At which pressure does the volume per atom of AlNi (CsCl type) reach 11.81 Å³, within 0.03 Å³? This is answered here by calculations with PBE in Quantum ESPRESSO. The data set covers the settings 0, 2, 4 and 8 GPa and no others.

The search starts at 0 GPa, and the value there is 12.12 Å³.

The value so far is too high. Since pressure lowers the volume per atom, the next setting to try is 4 GPa, which gives 11.83 Å³. This is close enough to 11.81 Å³ to stop, after two runs in total.